Question: at which biaxial strain in the (0001) plane does the minimum direct gap of HgS (P3_221) reach 1.451 eV, within 0.009 eV? Calculations with r2SCAN in VASP answer it. The structures were relaxed beforehand with PBE+D3(BJ), a different method. Calculations can be done at -3, -2, -1 and 0 % and at no other settings.

The search starts at 0 %, which gives 1.514 eV.

Because the first run already sits at the end of the available range and its result is too high, the search continues on the one remaining side with -1 %, which yields 1.453 eV.

With this result inside the tolerance, the search is complete.